### Tuning the volume per atom of TaMo3Se8 (Imm2) through the biaxial strain in the (010) plane

I looked for the biaxial strain in the (010) plane at which TaMo3Se8 (Imm2) has a volume per atom of 19.69 Å³, within 0.04 Å³. The runs used GFN1-xTB in tblite 0.8.0. The calculations can only be done at -1, -0.5, 0, +0.5 and +1 %, so those are the values to pick from.

The first run, at 0 %, gave 19.50 Å³. The value is too low. From physics, stretching a crystal usually gives it more volume. So the next run uses +0.5 %. The result is 19.67 Å³. This lies within the tolerance of the target. The search took two runs.